At which biaxial strain in the (100) plane does the volume per atom of Ta3VO10 (Amm2) come to 16.362 Å³, within 0.050 Å³? This was determined from PET-MAD-S 1.6 calculations in UPET. It should be kept in mind that calculations are possible at 0, +0.75, +1.5 and +2.25 % and at no other settings.

At 0 %, a value of 16.262 Å³ is obtained. The value so far is too low. Since stretching a crystal usually gives it more volume, the next run uses +1.5 %, which gives 16.734 Å³. Since the target falls between the values obtained at 0 % and +1.5 %, a run at +0.75 % was made, giving 16.497 Å³. No available setting reaches the target of 16.362 Å³ within tolerance. It is bracketed by the neighbouring settings 0 % and +0.75 %, of which 0 % is closer, with 16.262 Å³. From a straight line between the two results, the target would be met at about +0.32 %.